### Searching among crystals of space group Imm2 for a wanted minimum direct gap

We search among 8 crystals of space group Imm2 for one whose minimum direct gap equals 0.48 eV to within 0.10 eV. Each candidate is calculated in turn, using PBEsol in Quantum ESPRESSO. Before the search begins, it helps to recall the mean nearest-neighbour distance of each candidate, which earlier calculations have already provided. These values are given in the following table.

| candidate | mean nearest-neighbour distance (Å) |
|---|---|
| CaZrAl2O6 | 1.94 |
| SrHfAl2O6 | 1.95 |
| Al2GaSb3 | 2.65 |
| SrZrAl2O6 | 1.96 |
| Al2Ga3As2P3 | 2.39 |
| AlIn2Sb3 | 2.71 |
| MgCd2Se3 | 2.59 |
| MgZrAl2O6 | 1.91 |

The choice of candidates is guided by what earlier results show for crystals of space group Imm2, namely that those with a larger mean nearest-neighbour distance mostly have a smaller minimum direct gap.

1. The first candidate is SrHfAl2O6, and its minimum direct gap comes out as 4.12 eV.
2. Since the value lies above the target, we turn to a crystal with a larger mean nearest-neighbour distance, namely AlIn2Sb3 with 2.71 Å, and obtain 0.20 eV.
3. A linear estimate from the last two results places the target at a mean nearest-neighbour distance of roughly 2.66 Å. Among those left, Al2GaSb3, with 2.65 Å, is nearest, and its result is 0.92 eV.

The results gathered so far, read alongside the rule that steered the search, point to a mean nearest-neighbour distance somewhere between 2.65 Å and 2.71 Å for the crystal we are looking for. None of the remaining candidates lies in that range, so the search stops here. Of all the crystals computed, AlIn2Sb3 came nearest, at 0.20 eV.